For SiO2 (P6_222), the biaxial strain in the (10-10) plane is sought at which the band gap equals 6.143 eV within a tolerance of 0.007 eV. The calculations use SCAN in GPAW 26.7.0. The structures used here are those obtained earlier by relaxation with PBEsol. At settings other than -0.75, 0, +0.75 and +1.5 %, no runs could be done.

At 0 %, the first calculation yields 6.189 eV. The result exceeds the target, and one run alone does not show which way the setting should change. A second run at +1.5 % gives 6.083 eV. A linear estimate from the last two results places the target near +0.65 %. The run is made at +0.75 %, the closest available setting, and yields 6.144 eV. With this value the tolerance is met, and the search is complete.